# Finding the pressure at which WMo2C3 (P-6m2) reaches a target mean nearest-neighbour distance

To determine at which pressure the mean nearest-neighbour distance of WMo2C3 (P-6m2) comes to 2.172 Å (within 0.001 Å), we performed a series of PET-OMAD-S calculations with UPET 0.3.1. Runs can be carried out only at 0, 3, 6 and 9 GPa, with no intermediate settings.

We began at 0 GPa, which yields 2.183 Å. With the current value too high, the choice of the next setting follows from the fact that pressure usually brings the atoms closer together. Accordingly, 3 GPa is calculated next and yields 2.177 Å. According to a linear estimate from the last two runs, the target is reached at about 5.5 GPa. At 6 GPa, the closest available setting, we find 2.172 Å. The result lies close enough to 2.172 Å to fall within the tolerance, and no further runs are needed.

Each of the runs mentioned above appears in the table below, which preserves the order of execution.

| pressure (GPa) | mean nearest-neighbour distance (Å) |
|---|---|
| 0 | 2.183 |
| 3 | 2.177 |
| 6 | 2.172 |